We search among 10 films that contain potassium for one with a minimum direct gap of 1.1 eV. A difference of 0.2 eV is allowed. Each candidate is calculated in turn with r2SCAN in the unnamed plane-wave code.

Below is the mean nearest-neighbour distance of each candidate, as found in earlier calculations.

```json
[
  {"candidate": "KClO3(010)", "crystal structure": "P2_1/m", "film": "11.2 Å", "mean nearest-neighbour distance (Å)": 1.7348},
  {"candidate": "K4ZnP2(11-20)", "crystal structure": "R-3m", "film": "5.7 Å", "mean nearest-neighbour distance (Å)": 2.7262},
  {"candidate": "K2O(110)", "crystal structure": "antifluorite", "film": "4.5 Å", "mean nearest-neighbour distance (Å)": 2.5603},
  {"candidate": "KLaTiO4(100)", "crystal structure": "P4/nmm", "film": "9.5 Å", "mean nearest-neighbour distance (Å)": 2.1053},
  {"candidate": "KNa2SbS4(001)", "crystal structure": "I-42m", "film": "7.8 Å", "mean nearest-neighbour distance (Å)": 2.5845},
  {"candidate": "KAlClF3(100)", "crystal structure": "–", "film": "7 Å, Cl at the surface", "mean nearest-neighbour distance (Å)": 1.9359},
  {"candidate": "K4HfCS6(010)", "crystal structure": "Imm2", "film": "11.3 Å", "mean nearest-neighbour distance (Å)": 2.3789},
  {"candidate": "KCSN(010)", "crystal structure": "Pbcm", "film": "16.4 Å", "mean nearest-neighbour distance (Å)": 1.7197},
  {"candidate": "K2TiF6(10-10)", "crystal structure": "P-3m1", "film": "9.9 Å", "mean nearest-neighbour distance (Å)": 2.0581},
  {"candidate": "KHgAs(11-20)", "crystal structure": "P6_3/mmc", "film": "9.0 Å", "mean nearest-neighbour distance (Å)": 2.7874}
]
```

The mean nearest-neighbour distance helps us here. In earlier results for films that contain potassium, crystals with a larger mean nearest-neighbour distance mostly had a smaller minimum direct gap. Our first choice is KNa2SbS4(001). The calculated minimum direct gap is 2.9 eV. This lies above the target. So we move to a larger mean nearest-neighbour distance. KHgAs(11-20) has 2.7874 Å and gives 1.0 eV. The result is close enough to 1.1 eV, and the search stops here.